We have been determining, by calculation with PBE in the unnamed plane-wave code, which biaxial strain in the (001) plane gives K2SiF6 (Fm-3m) a maximum zone-centre phonon frequency without LO shift of 697.29 cm⁻¹ to within 0.70 cm⁻¹. Only the settings 0, +1, +2 and +3 % were available for runs, and no values between them have been computed.

The first run, at 0 %, gave 692.42 cm⁻¹.

After the first run, made at an extreme of the range, came out too low, the direction of the search was fixed, and the following run at +1 % produced 696.93 cm⁻¹.

That is close enough to the target of 697.29 cm⁻¹, and no further runs were needed.